The aim here is to find the biaxial strain in the (001) plane at which the density of BaSrZr2O6 (P4/mmm) comes to 5.625 g/cm³, within 0.020 g/cm³. Each step is an r2SCAN calculation run in VASP 6.6.1. Since calculations could be done at 0, +1.2, +2.4 and +3.6 % only, the question must be answered among these values.

The search opens with a run at 0 %, which gives 5.731 g/cm³. With the value too high, the relevant fact is that stretching a crystal usually lowers its density. Accordingly the next run uses +1.2 %, giving 5.627 g/cm³. This is within the tolerance, so the search ends here.